### Solution: choosing the biaxial strain in the (0001) plane that gives HfRhGe (P-62m) its wanted density of states near the Fermi level

The task is to find the biaxial strain in the (0001) plane at which HfRhGe (P-62m) has a density of states near the Fermi level of 0.479 states/eV per atom, within 0.007 states/eV per atom. The runs use SCAN in VASP 6.6.1. The crystal structures were relaxed beforehand with another method, r2SCAN. At settings other than -3, -2, -1 and 0 %, no runs are possible.

To begin, 0 % is tried, giving 0.574 states/eV per atom. Result of the first run: too high, at an extreme setting. That leaves the settings on one side only. Next: −2 %, which gives 0.497 states/eV per atom. Since the last step helped but fell short, −3 % comes next. It gives 0.462 states/eV per atom. Neither −3 % nor −2 % gives a result within the tolerance, although the target of 0.479 states/eV per atom lies between them and no setting exists in between. The nearer one is −3 %, which gives 0.462 states/eV per atom. Interpolating linearly, the target would be reached at about −2.5 %.